### A target formation energy among crystals that contain vanadium

The task is to find, among 10 crystals that contain vanadium, one with a formation energy of -1.010 eV/atom, give or take 0.030 eV/atom. Each candidate is calculated in turn with MACE-MPA-0 in MACE 0.3.16.

The following table shows the volume per atom of each candidate. These values come from earlier calculations.

```
candidate  structure  volume per atom (Å³)
HfVNiSi2       I-4m2                  14.6
VWC2            Pmm2                   9.8
Ta3VWC5         Imm2                  10.7
V2CoRuSi2     Pmn2_1                  12.9
VMoB2         I4_1md                   9.7
VCrAs2        Pmc2_1                  15.1
V3Mn3Sn2          Pm                  14.9
TiTaVSi6          P2                  13.8
TaV6N7           R-3                   8.9
TaV2N3         P-6m2                   9.5
```

For crystals that contain vanadium, the volume per atom and the formation energy tend to rise together. Earlier results show that a larger volume per atom mostly means a higher formation energy. The search follows that hint.

1. First up is TiTaVSi6, with a result of -0.500 eV/atom.
2. That is too high, so the next candidate should have a smaller volume per atom. The choice is VMoB2, whose volume per atom is 9.7 Å³. It gives -0.681 eV/atom.
3. This is above the target. A candidate with a smaller volume per atom should help, and TaV6N7 has one, at 8.9 Å³. Its result is -1.029 eV/atom.

That makes this crystal the answer. It took three runs to find it.